### Screening crystals that contain zirconium for a target formation energy

Problem: which of 10 crystals that contain zirconium has a formation energy of −1.92 eV/atom, within 0.08 eV/atom? The formation energy is calculated for one candidate at a time with SevenNet-l3i5 in SevenNet.

The candidates, with their known mean atomic mass, are:

```
candidate,structure,mean atomic mass (u)
LuZrAuPt3,Cm,175
Ba3ZrNbSnO9,Amm2,57
ZrHfNb2MoN5,Imm2,62
ZrCo4Mo,F-43m,70
ZrGeO4,P4/mmm,38
SrCaZrTiO6,F-43m,36
ZrNbN2,P-6m2,53
ZrZnO3,R3c,41
ZrTa2C3,Immm,82
ZrHfNb2O8,P-4m2,49
```

Since earlier results for crystals that contain zirconium show that a higher mean atomic mass mostly comes with a higher formation energy, the mean atomic mass serves as a guide.

The first candidate is ZrHfNb2MoN5, whose formation energy comes out as −1.12 eV/atom.

Too high, then. Next is SrCaZrTiO6, whose mean atomic mass of 36 u is lower, and it yields −3.12 eV/atom.

Drawing a straight line through the last two points suggests a mean atomic mass of roughly 52 u. We take ZrNbN2, with 53 u, and obtain −1.40 eV/atom.

A straight line through the last two results puts the target at a mean atomic mass of about 48 u. Of the remaining candidates, ZrHfNb2O8 (49 u) comes nearest and gives −2.82 eV/atom.

In this exercise the search finds no crystal. The results so far, read with the guiding rule, narrow the mean atomic mass of the wanted crystal to the range from 49 u to 53 u. No untried candidate has a value in that range. The best result, −1.40 eV/atom, belongs to ZrNbN2.